Take Ba2TiSnO6 (P4/mmm). We change its pressure until the volume per atom is 13.09 Å³, within 0.05 Å³. The calculations are PBE, done in the unnamed plane-wave code. The catch is that runs exist for 0, 3, 6, 9 and 12 GPa and for nothing in between.

At 3 GPa, the first run gives 13.51 Å³.

The value came out too high. What we know is that pressure lowers the volume per atom. So 9 GPa is the sensible next step. It gives 13.06 Å³. This is close enough to 13.09 Å³. We are done, after two runs.